Which of 12 crystals that contain lutetium has an effective hole mass of 1.8 mₑ, within 0.1 mₑ? The effective hole mass is calculated with PBEsol in VASP, one candidate at a time.

Earlier calculations provide the band gap listed below for each candidate.

```json
[
  {"candidate": "K2LaLuTe4", "structure": "C2/m", "band gap (eV)": 1.3},
  {"candidate": "LiLu4ScS8", "structure": "F-43m", "band gap (eV)": 2.0},
  {"candidate": "RbLuS2", "structure": "R-3m", "band gap (eV)": 2.1},
  {"candidate": "LuNbSi2O8", "structure": "I-4m2", "band gap (eV)": 2.8},
  {"candidate": "BaNa3LuSe4", "structure": "P-43m", "band gap (eV)": 2.3},
  {"candidate": "LuTaO4", "structure": "Cmmm", "band gap (eV)": 2.6},
  {"candidate": "LuYP2O8", "structure": "I-4m2", "band gap (eV)": 6.0},
  {"candidate": "La2LuScO6", "structure": "R3", "band gap (eV)": 3.5},
  {"candidate": "LuYTa2O8", "structure": "C2", "band gap (eV)": 3.9},
  {"candidate": "Lu2H2C", "structure": "I-4m2", "band gap (eV)": 0.5},
  {"candidate": "Lu2YAlO6", "structure": "R-3", "band gap (eV)": 3.9},
  {"candidate": "LuTaO4", "structure": "Cmc2_1", "band gap (eV)": 3.5}
]
```

Within crystals that contain lutetium, earlier results show band gap and effective hole mass mostly rising together, a larger band gap with a larger effective hole mass. This guides the search.

BaNa3LuSe4 is calculated first and gives 1.2 mₑ. The value falls short of the target, so the next candidate has a larger band gap. La2LuScO6, at 3.5 eV, gives 1.1 mₑ. La2LuScO6 gives a result further from the target, contrary to the rule of thumb. So more than band gap matters. Since the result is below the target, we turn to a crystal with a larger band gap, namely LuYTa2O8 (3.9 eV). It gives 1.8 mₑ. After three runs, LuYTa2O8 meets the target with 1.8 mₑ.